A crystal with a wanted minimum direct gap among crystals of three elements

Among 11 crystals of three elements, we search for one with a minimum direct gap of 4.3 eV within 0.1 eV, calculating each candidate separately with PBEsol in Quantum ESPRESSO. Here are the candidates together with their volume per atom, taken from earlier calculations.

| candidate | structure | volume per atom (Å³) |
|---|---|---|
| CaCrO4 | I4_1/amd | 13.497 |
| Hf3SiO8 | R-3 | 10.172 |
| Li8TiO6 | P6_3cm | 9.447 |
| HfSnO4 | I4_1/a | 11.254 |
| Ti2N2O | I4/mmm | 13.934 |
| Si3Ge3N8 | P-6 | 11.381 |
| Al2BN3 | P3m1 | 8.987 |
| Li8HfO6 | R-3 | 8.753 |
| SnPbO3 | Amm2 | 13.838 |
| LiBO2 | P2_1/c | 9.315 |
| LaYO3 | R-3c | 15.146 |

Among crystals of three elements, earlier results show that the minimum direct gap is mostly smaller where the volume per atom is larger. This rule guides the search.

Starting with CaCrO4, the calculation gives a minimum direct gap of 2.3 eV. Too low, then. Next is Hf3SiO8, whose volume per atom of 10.172 Å³ is smaller, and it yields 4.1 eV. From a linear estimate, the target corresponds to a volume per atom near 9.803 Å³. The closest remaining crystal is Li8TiO6, at 9.447 Å³, and its result is 4.3 eV. This is the crystal we were looking for, so the search ends.